Which of these 12 crystals that contain cobalt has a density of 8.076 g/cm³, within 0.200 g/cm³? To find out, I calculate the density for one candidate at a time with PET-OMat-S in UPET 0.3.1. Below, each candidate is listed with its mean atomic mass, which was known beforehand.

| candidate | mean atomic mass (u) |
|---|---|
| TiCoCuAg (P4mm) | 70 |
| CoNiIrSi6 (P3m1) | 53 |
| CoCu2Ag (P3m1) | 73 |
| In2CoF4 (I4/mmm) | 52 |
| CoNiRu2Si8 (R3m) | 45 |
| Co2NiCu (Pmm2) | 60 |
| GaCoCu2 (P4mm) | 64 |
| CoPtMo6 (Pm-3) | 104 |
| Fe2Co3Ni3 (Pmmm) | 58 |
| Al3Co (P6_3/mmc) | 35 |
| Cr4CdCoO8 (F-43m) | 36 |
| AlCoNiCu (F-43m) | 52 |

For crystals that contain cobalt, earlier results suggest that the mean atomic mass and the density mostly rise together: a higher mean atomic mass tends to mean a higher density. I chose the candidates with this in mind. First came Al3Co. Its density came out at 4.104 g/cm³. Too low, so the search moved to a higher mean atomic mass. The next candidate, TiCoCuAg with 70 u, gave 8.142 g/cm³. Since that is close enough to 8.076 g/cm³, this crystal is the one the search was meant to find, and the search ends after two runs.